This search aims to find the biaxial strain in the (11-20) plane at which La3ScO6 (R-3) attains a mean nearest-neighbour distance of 2.225 Å, to within 0.001 Å, using PBE calculations in VASP 6.6.1. Runs were possible at -1.5, -1, -0.5 and 0 % and at no other settings, which limits the question to these points.

We begin at 0 %, which yields 2.236 Å. The value so far was too high. Because stretching a crystal usually moves its atoms apart, the next run used −1 %, which gave 2.226 Å. This lies within the tolerance, so the search ends here.